Pressure as a handle on the lattice parameter c of PbF4 (I4/mmm)

Let's find, for PbF4 (I4/mmm), the pressure at which the lattice parameter c is 7.1421 Å, allowing 0.0700 Å either way. The calculations are done with MACE-MPA-0+D3(BJ) in MACE. The runs available to us cover 0, 2, 4 and 8 GPa, and nothing in between.

Starting with 2 GPa, the result is 7.7009 Å.

We are too high at this point. The physics helps here: pressure usually shortens the lattice parameters. So we move to 4 GPa, and that gives 7.4295 Å.

If the change were linear, the target would be at about 6.1 GPa. Nearest to that is 8 GPa, and the run there gives 7.1468 Å.

That is within the tolerance, so we stop.

Putting it all together, this table has each run in sequence, first to last.

| pressure (GPa) | c (Å) |
|---|---|
| 2 | 7.7009 |
| 4 | 7.4295 |
| 8 | 7.1468 |